## The substitution energy of sulfur-doped crystals that contain nitrogen: looking for a target value

Which of 11 sulfur-doped crystals that contain nitrogen has a substitution energy of 2.973 eV, within 0.100 eV? To find out, the substitution energy was calculated for one candidate after another with r2SCAN in VASP. Earlier calculations give the distance to the site's neighbours for every candidate, as shown in the following table.

| candidate | crystal structure | defect | mean distance to neighbours (Å) |
|---|---|---|---|
| Ga2PN | Cm | S-doped, cell of 32 atoms | 2.389 |
| TaNb2CN2 | I4mm | S-doped, cell of 30 atoms | 2.502 |
| Ga3AlN4 | P3m1 | S-doped, cell of 32 atoms | 2.280 |
| YSc2N3 | P2/m | S-doped, cell of 24 atoms | 2.496 |
| Sc5AlN6 | P2/m | S-doped, cell of 24 atoms | 2.404 |
| AlInSbN | R3m | S-doped, cell of 28 atoms | 2.496 |
| TiTaCN | R3m | S-doped, cell of 28 atoms | 2.405 |
| Zr3HfCN3 | R3m | S-doped, cell of 32 atoms | 2.507 |
| ScAl5N6 | C2/m | S-doped, cell of 36 atoms | 2.275 |
| Hf3CN2 | P2/m | S-doped, cell of 24 atoms | 2.456 |
| TaNbN | P31m | S-doped, cell of 27 atoms | 2.322 |

For sulfur-doped crystals that contain nitrogen, earlier results suggest that a larger distance to the site's neighbours usually goes with a lower substitution energy. This trend helped to decide which candidate to try next.

The calculation for S-doped Ga2PN, the first candidate, gives 0.125 eV.

The value is below the target, so the next candidate has a smaller distance to the site's neighbours. This is S-doped ScAl5N6 (2.275 Å), which gives 5.364 eV.

A linear estimate based on the last two results suggests a distance to the site's neighbours of about 2.327 Å. Of the remaining crystals, S-doped TaNbN (2.322 Å) lies nearest to this, and its result is 2.973 eV.

With 2.973 eV, S-doped TaNbN is close enough to 2.973 eV, and the search finished after three runs.